Exercise: setting the lattice parameter a of Li2O (antifluorite) by changing the pressure

In this exercise, we look for the pressure at which Li2O (antifluorite) has a lattice parameter a of 4.5195 Å, to within 0.0070 Å. The calculations use PET-MAD-S 1.6 in UPET. The settings you can choose from are 0, 3, 6 and 9 GPa, and nothing in between can be run.

The first run, at 0 GPa, gives 4.5726 Å. At this point the result is too high, and pressure usually shortens the lattice parameters. The search therefore continues with 3 GPa, which yields 4.5238 Å. The result is within the tolerance, and the search is finished after two runs.